**The volume per atom of CdTe (wurtzite) versus the share of Cd replaced by Mg, and where it meets the target**

The question is at which share of Cd replaced by Mg the volume per atom of CdTe (wurtzite) reaches 33.60 Å³, within 0.03 Å³. I answered it with calculations using PBEsol in VASP 6.6.1. Settings other than 0, 25, 50 and 75 % could not be run, so only those values are covered.

At 0 %, the first calculation comes out at 34.23 Å³. With the first run at the end of the range already too high, the search could only move one way. Running 25 % gave 34.03 Å³. Drawing a straight line through the last two points puts the target near 79 %. At 75 %, the closest setting available, the result is 33.62 Å³. Close enough: the result is within tolerance, and three runs were needed in total.